This search aims to find the biaxial strain in the (10-10) plane at which Al3Ga3SbAs5 (P3m1) attains an in-plane stress of -1.5 GPa, to within 0.3 GPa, using GFN1-xTB calculations in tblite. Only the settings -3, -1.5, +1.5 and +3 % were available for the calculations, and any answer must be drawn from them.

The first run, at +3 %, gives 3.0 GPa. The value so far was too high. Because more stretching needs more tensile stress, the next run used +1.5 %, which gave 1.5 GPa. Following a linear estimate of about -1.5 % from the last two runs, we take the closest available setting, -1.5 %, which gives -1.6 GPa. This lies within the tolerance, so the search ends here.